Candidates: 12 crystals that contain indium. Target formation energy: -0.7134 eV/atom, within 0.0900 eV/atom. Method: LDA in the unnamed plane-wave code, one candidate at a time. Earlier calculations give the volume per atom of each candidate:

```
candidate,structure,volume per atom (Å³)
ScInN2,P3m1,14.111
Ga2In3As2P3,Imm2,23.571
ZnIn2SiO6,I4/m,10.010
Ga2In2N3F3,R3,13.146
AlGa2InSb3As,Cm,27.691
MgIn2SiO6,I4/m,9.734
InP,wurtzite,24.710
ScAlGaInO6,R3,10.265
InB3Sb4,R3m,20.820
Ga3InCu4O8,C2/m,11.188
GaIn3Te4,I-42m,28.557
Lu3GaInN5,R3m,11.898
```

The choice is guided by earlier results for crystals that contain indium. There, a larger volume per atom usually means a higher formation energy.

First up: Lu3GaInN5, with a calculated formation energy of -1.3001 eV/atom.

The result is too low. Next is ScInN2, with a larger volume per atom (14.111 Å³). It gives -1.0575 eV/atom.

Too low. InB3Sb4, with a larger volume per atom of 20.820 Å³, comes next. It yields 0.4040 eV/atom.

The target of -0.7134 eV/atom was not reached. The results point to a volume per atom between 14.111 Å³ and 20.820 Å³ for the wanted crystal. This follows from the rule that guided the search. No untried candidate has a volume per atom in that window. The best result was -1.0575 eV/atom, for ScInN2.